Among 9 crystals that contain niobium, one with a density of states near the Fermi level of 0.868 states/eV per atom within 0.030 states/eV per atom is sought. LDA calculations in GPAW 26.7.0 treat one candidate at a time. The following values of volume per atom come from earlier calculations on the candidates.

```
candidate  structure  volume per atom (Å³)
NbSeS          P-3m1                 19.46
ZrNbC           P2/m                 14.83
NbSeS            R3m                 19.19
KYNb2O6        I-42m                 11.93
Sr2NbPbO6     P4/mmm                 14.07
Ta2Nb4C3       P-3m1                 13.45
YNbSe4         P-6m2                 23.00
Nb4Al3        P6/mmm                 16.05
TiNbMo2         P2/m                 15.45
```

Among crystals that contain niobium, a larger volume per atom has mostly gone with a higher density of states near the Fermi level in earlier results. The choice of the next candidate relies on this, within crystals that contain niobium only.

Ta2Nb4C3 comes first and gives 0.357 states/eV per atom.

Too low: the search moves to a larger volume per atom, choosing NbSeS (R3m) (19.19 Å³). The result is 0.872 states/eV per atom.

This crystal is the one that was looked for. No further candidates are checked.